For NaZnHCl2 (Pmmm), I want the pressure that puts the volume per atom at 14.08 Å³, within 0.20 Å³. The runs use PET-OMat-S in UPET 0.3.1. I could only run the calculations at 0, 5, 10, 15 and 20 GPa.

The run at 5 GPa comes first and gives 16.00 Å³.

The value so far is too high. Since pressure lowers the volume per atom, I moved to 15 GPa, which gave 14.06 Å³.

This is within the tolerance, so I stopped after two runs.